Using r2SCAN in VASP 6.6.1, we determine at which strain along [0001] under uniaxial stress the volume per atom of ScAl3C3 (P6_3/mmc) comes to 11.50 Å³, within 0.01 Å³. Keep in mind that runs exist only for -1, -0.5, 0, +0.5 and +1 %, so the answer must be one of these settings.

A first calculation at 0 % yields 11.58 Å³. Because stretching a crystal usually gives it more volume, a result that is too high tells us which side to search on. The next run uses -0.5 % and gives 11.54 Å³. A straight line through the last two runs reaches the target at about -1.00 %. The nearest available setting is -1 %, which gives 11.50 Å³. This meets the target within the tolerance, and the search stops after three runs.

All runs discussed so far are collected in the following table, in the order they were made.

| strain (%) | volume per atom (Å³) |
|---|---|
| 0 | 11.58 |
| -0.5 | 11.54 |
| -1 | 11.50 |